**A crystal with a chosen mean nearest-neighbour distance from among crystals of space group P4_2/mmc**

The question here is which of 13 crystals of space group P4_2/mmc has a mean nearest-neighbour distance of 2.5503 Å, within 0.0300 Å. The mean nearest-neighbour distance is calculated with r2SCAN in the unnamed plane-wave code, for one candidate at a time. Each candidate's mean atomic mass is known beforehand, as the following table shows.

```
candidate   mean atomic mass (u)
BaSrZrTiO6                 46.00
LiAg2Sn                    85.35
AgPbAs                    130.00
ZrH                        46.12
Ta2AlW                    143.18
PdSe                       92.70
LiPbN                      76.05
LiPbP                      81.70
CuS                        47.80
TiPtMo2                   108.71
NaPbAs                    101.70
CuSe                       71.26
TaPtMo2                   141.98
```

Previous calculations on crystals of space group P4_2/mmc indicate that the mean nearest-neighbour distance is mostly larger where the mean atomic mass is higher. This relation, limited to crystals of space group P4_2/mmc, is used to choose the next candidate.

1. We begin with TaPtMo2, for which the calculation gives 2.5849 Å.
2. The value is above the target, and the next candidate is therefore AgPbAs, whose mean atomic mass of 130.00 u is lower. Its result is 2.6480 Å.
3. The result for AgPbAs departs from the target, against the rule of thumb, which makes clear that the mean atomic mass is not all that counts. The search proceeds nonetheless. To bring the result down, a crystal with a lower mean atomic mass is chosen, namely TiPtMo2 at 108.71 u, and it yields 2.5629 Å.

The value lies within the tolerance, so this is the crystal the search was meant to find.